The aim here is to find at which strain along [0001] under uniaxial stress the density of FeNi5 (P-3m1) comes to 8.92 g/cm³, within 0.01 g/cm³. I answer this with PET-OMat-S calculations in UPET. Calculations can be carried out only at the following settings: -2.4, -1.2, 0, +1.2 and +2.4 %.

I started the search at 0 %, which gave 8.86 g/cm³. It is known that stretching a crystal usually lowers its density. As my value so far was too low, I moved to -1.2 %, where the calculation gave 8.92 g/cm³. The result agrees with the target within the tolerance, and the search was complete after two runs.